Screening of crystals of space group P-3m1 for a target linear thermal expansion coefficient at 300 K

For 12 crystals of space group P-3m1, the linear thermal expansion coefficient at 300 K is computed one by one with PBEsol using VASP 6.6.1, until a value of 18.9 ×10⁻⁶/K within 0.6 ×10⁻⁶/K is found.

For each candidate, the bulk modulus from earlier calculations is given in the table below.

```
candidate,bulk modulus (GPa)
InAuPd2,145.82
Y3Ag2Ir,96.22
BaCd2As2,51.48
Zr2TaC2N,280.21
CaCd2As2,56.14
CuPdSb2,104.95
SrAl2H2,44.37
Y3InAg2,70.89
Cs2RbCl3,19.09
SrCd2As2,53.04
InAg2Au,103.36
Hf2TiC2N,264.10
```

For crystals of space group P-3m1, a smaller linear thermal expansion coefficient at 300 K has mostly been found together with a higher bulk modulus in earlier results, and candidates are chosen on this basis.

1. Starting with Y3InAg2, the result is 13.9 ×10⁻⁶/K.
2. The value falls short of the target. Next, SrAl2H2 is chosen for its lower bulk modulus (44.37 GPa), and 18.7 ×10⁻⁶/K is obtained.

The search is ended here, since this crystal is the one sought. It was found after two runs.